Suppose we need TiB2 (P6/mmm) with a heat capacity at 300 K of 15.1 J/(K·mol of atoms), within 0.1 J/(K·mol of atoms). Which share of Ti replaced by Al achieves this? Calculations with PBEsol in VASP 6.6.1 will tell. Calculations are available only at the following settings: 0, 33.3, 66.7 and 100 %.

To start, we try 0 %, which gives 14.6 J/(K·mol of atoms). Our first choice was an extreme setting, and it produced a value that is too low. Only one side of the range is left to search. Running 33.3 % gives 15.1 J/(K·mol of atoms). Since this result is within the tolerance of the target, no further run is needed.